The goal is the pressure at which MoSeO4 (Cmmm) has a mean nearest-neighbour distance of 1.965 Å, to within 0.002 Å. Each run uses LDA in CP2K 2026.2. The choice of setting is limited to 0, 2.5, 5 and 7.5 GPa.

The first run, at 0 GPa, gives 1.975 Å. The value so far is too high. Since pressure usually brings the atoms closer together, the next setting is 5 GPa. It gives 1.959 Å. Assuming a straight line through the last two runs, the target falls at about 3.1 GPa. The nearest setting, 2.5 GPa, gives 1.968 Å. No available setting works. The results for 2.5 GPa and 5 GPa straddle the target of 1.965 Å, yet neither is within the tolerance. We report 2.5 GPa, which gives 1.968 Å. A linear estimate places the target at about 3.3 GPa.

The following table gathers the runs above in the order made.

| pressure (GPa) | mean nearest-neighbour distance (Å) |
|---|---|
| 0 | 1.975 |
| 5 | 1.959 |
| 2.5 | 1.968 |